# Which of the crystals that contain zinc meets a target shear modulus

To find a shear modulus of 22.71 GPa, within 2.00 GPa, among 9 crystals that contain zinc, we evaluate the candidates one at a time with MACE-MPA-0 in MACE.

Earlier calculations give the mean nearest-neighbour distance of each candidate, as the table below lists.

| candidate | structure | mean nearest-neighbour distance (Å) |
|---|---|---|
| Zn5FeO6 | Cm | 2.01 |
| Zn3Cd5S8 | Cm | 2.44 |
| Mn2ZnCdTe4 | Pm | 2.75 |
| Sc3Zn2GaO8 | R-3m | 2.05 |
| MgTiZnSnO6 | R3 | 1.97 |
| Mg6Zn2BN | P4/mmm | 2.33 |
| Mg2ZnCdO4 | I4/mmm | 2.17 |
| Mg3ZnCoO5 | Imm2 | 2.13 |
| Zn2TeSe | P3m1 | 2.54 |

For crystals that contain zinc, earlier results link a larger mean nearest-neighbour distance to a lower shear modulus in most cases, and the search relies on this link.

First in line is Mg3ZnCoO5, with a calculated shear modulus of 78.93 GPa. That is too high, so the next candidate has a larger mean nearest-neighbour distance: Mn2ZnCdTe4, at 2.75 Å. It gives 13.07 GPa. That is too low, so the next candidate has a smaller mean nearest-neighbour distance: Zn2TeSe, at 2.54 Å. It gives 21.70 GPa. With this result, the search has found the crystal it looks for.